Searching crystals that contain nitrogen for a crystal with a given band gap

For 9 crystals that contain nitrogen, the band gap is calculated with HSE06 in VASP 6.6.1, candidate by candidate, until one reaches 3.446 eV within 0.100 eV. The crystal structures were relaxed beforehand with a different method, PBEsol. The table below gives the known mean atomic mass for every candidate.

| candidate | structure | mean atomic mass (u) |
|---|---|---|
| Ca2NCl | R-3m | 32.4 |
| Si2GeN4 | Imma | 26.4 |
| AlN | wurtzite | 20.5 |
| YSc2In3N6 | C2/m | 50.6 |
| CaHfN2 | I4_1/amd | 61.6 |
| Hf3TiN4 | Pm-3m | 79.9 |
| Al3P2N | Imm2 | 26.2 |
| Sc3GaIn2N6 | Pm | 43.2 |
| Al4P3N | P-43m | 26.9 |

In crystals that contain nitrogen, the band gap is mostly smaller when the mean atomic mass is higher, as earlier results show. The search uses this trend to pick candidates.

The search starts with AlN, which gives 5.554 eV. The result is too high, so the next candidate has a higher mean atomic mass: Sc3GaIn2N6, with 43.2 u. It gives 2.668 eV. From the last two results, a linear estimate puts the target at about 37.1 u in mean atomic mass. Among those left, Ca2NCl is nearest at 32.4 u, and its result is 3.496 eV. With this value inside the tolerance, the crystal is the one sought, and the workflow finishes after three runs.